# Search over thickness of a film with (11-20) faces for a target electron affinity in MgSiN2 (P3m1)

The target is an electron affinity of 3.609 eV for MgSiN2 (P3m1), with a tolerance of 0.030 eV. We vary the thickness of a film with (11-20) faces and compute each setting with PBE in VASP 6.6.1. We restrict the calculations to the settings 4.7, 6.2, 7.8 and 9.3 Å, since the setup admits no others.

We begin with a run at 7.8 Å. It gives 3.125 eV. The result falls short of the target. We test 9.3 Å to learn which way the value moves and get 3.019 eV. The value moves away from the target, so we reverse direction and run at 6.2 Å. We obtain 3.135 eV. The value moves toward the target but falls short, so we go further, to 4.7 Å, and obtain 3.620 eV. That meets the tolerance, so no further run is needed.